## Search over biaxial strain in the (001) plane for a target band gap of KNbO3 (cubic perovskite)

Calculations with mBJ, performed in VASP, were used to establish at which biaxial strain in the (001) plane the band gap of KNbO3 (cubic perovskite) came to 2.16 eV within a tolerance of 0.01 eV. These calculations were performed on structures relaxed in advance with PBE. Runs were possible only at the following settings: 0, +1, +2 and +3 %.

The search began at +2 %, where the result was 2.12 eV. The result fell short of the target. With only one run, the direction of change was not yet known, so a further run was made at +3 %, which gave 2.05 eV. Drawing a straight line through the two most recent results gave an estimate of about +1.4 %. At +1 %, the nearest setting available, the value was 2.19 eV. Although the settings +1 % and +2 % were neighbours whose results enclosed the target of 2.16 eV, neither result fell within the tolerance. The nearest value, 2.19 eV, came from +1 %. A linear estimate between the two put the target at about +1.4 %.